A search of crystals that contain sodium by volume per atom

The question is which of 10 crystals that contain sodium has a volume per atom of 29.522 Å³, within 0.700 Å³. I calculated the volume per atom for one candidate at a time, with WC in Quantum ESPRESSO.

Each candidate's mean atomic mass is already available. I list them below.

| candidate | structure | mean atomic mass (u) |
|---|---|---|
| NaIn2 | P6/mmm | 84.21 |
| Na2TaNbO6 | R-3 | 41.58 |
| NaLaZr2O6 | P4/mmm | 44.03 |
| NaN3 | R-3m | 16.25 |
| Cs2NaAgF6 | Fm-3m | 51.07 |
| Na2Se | P6_3/mmc | 41.65 |
| NaAs3 | R-3m | 61.94 |
| NaLiB2C2 | P-3m1 | 12.60 |
| NaSbS2 | C2/m | 52.22 |
| NaSbF6 | Fm-3m | 32.34 |

I went by a trend seen in earlier results for crystals that contain sodium. Those with a higher mean atomic mass mostly have a larger volume per atom.

I started with NaN3, which gives 14.924 Å³. The result is below the target. I moved to a crystal with a higher mean atomic mass, NaAs3 with 61.94 u. It comes out at 33.308 Å³. The last two results, on a straight line, reach the target at a mean atomic mass near 52.53 u. Among the candidates left, NaSbS2 is nearest with 52.22 u. It comes out at 22.489 Å³. The short answer is that the search found nothing. In total it took three runs. Based on what we computed and on the search rule, the mean atomic mass we need lies between 52.22 u and 61.94 u. I went through the candidates we had not tried yet. None of them has a mean atomic mass in that range. The best we got was 33.308 Å³, for NaAs3.